The question was at which share of Te replaced by Se the volume per atom of Ge2BiSbTe5 (Cm) reached 26.5 Å³, within 0.2 Å³. We answered it with LDA calculations in CP2K 2026.2. Runs were possible only at 0, 20, 60, 80 and 100 %.

At 0 %, the first run gave 30.5 Å³. The first run had used the setting at one end of the range. Its result was too high. Only settings on one side were left. The next was 20 %. It gave 29.6 Å³.

Fitting a straight line to the last two points gave about 89 %. At 80 %, the nearest available setting, the value was 26.5 Å³. This lay within the tolerance of the target, so we stopped.

All runs described above are collected here, in the order in which they were done.

```
share replaced (%),volume per atom (Å³)
0,30.5
20,29.6
80,26.5
```